This section determines the biaxial strain in the (0001) plane at which Na3LiS4 (P3m1) attains a strain normal to the plane of 0.854 %, within 0.080 %, using LDA calculations carried out in VASP. Calculations are available at -2, -1, +1 and +2 % and at no other settings.

A first calculation is made at +1 % and returns −0.413 %. So far the result is too low. It is known that a crystal that is stretched in a plane usually gets thinner across it, and this points the search toward −2 %. The value there is 0.882 %. That is close enough to the target of 0.854 %, so no further run is needed. Exactly 0.854 % would, by interpolation, correspond to roughly −1.94 %.